Using PW91 in VASP 6.6.1, we look for the strain along [1-100] under uniaxial stress that brings the mean nearest-neighbour distance of CuCl (wurtzite) to 2.323 Å, within 0.001 Å. The set of allowed settings is limited to -2, -1, 0, +1 and +2 %.

The search begins with a run at +2 %, which gives 2.339 Å.

To correct a value that is too high, we use the fact that stretching a crystal usually moves its atoms apart. This leads to 0 %, and the run gives 2.331 Å.

From the last two runs, a linear estimate gives about −2.0 %. The run at −2 %, the nearest setting available, yields 2.323 Å.

This meets the tolerance, and the search finishes.